**Which biaxial strain in the (001) plane brings WMoS4 (Pm) to the wanted minimum direct gap?**

We calculate the minimum direct gap of WMoS4 (Pm) with GFN1-xTB in tblite at several values of the biaxial strain in the (001) plane, and stop when it reaches 1.76 eV within 0.01 eV. We restrict the search to 0, +0.75, +1.5 and +2.25 %, since the setup allows runs at these settings only.

We begin with a run at +1.5 %, which gives 1.57 eV. Too low so far. To learn which way to go, we add a run at +0.75 %, which gives 1.66 eV. A straight line through the last two runs reaches the target at about -0.08 %. The nearest available setting is 0 %, and it gives 1.76 eV. This lies within the tolerance, and the search closes after three runs.